The question here is which pressure brings the band gap of SrSiO3 (cubic perovskite) to 3.574 eV, with a tolerance of 0.050 eV. The runs were done with PBEsol in the unnamed code. Keep in mind that runs can be done only at 0, 5, 10 and 15 GPa.

At 0 GPa, the first result is 2.967 eV. An extreme setting was used first, and the result was too low. The remaining candidates all lie on one side of it. Next is 10 GPa, with a result of 3.588 eV. That is close enough to the target of 3.574 eV, and the search stops. If we interpolate between the runs, 3.574 eV itself corresponds to about 9.77 GPa.